This search finds the strain along [11-20] under uniaxial stress that brings the uniaxial stress of SrMg2N2 (P-3m1) to 2.744 GPa, with a tolerance of 0.300 GPa. All runs were done with PET-MAD-S 1.6 in UPET. Only the settings -1.6, -0.8, +0.8 and +1.6 % can be used here, so any value in between has to be judged from these runs.

At -1.6 %, the result is -2.795 GPa. At this point the result is too low. It is known that more stretching needs more tensile stress. Following that, the next run uses -0.8 %, and the value there is -1.386 GPa. A linear estimate from the last two runs puts the target near +1.54 %. We run at +1.6 %, the closest available setting, and get 2.537 GPa. This falls inside the tolerance, so no further runs are needed. In total the search took three runs.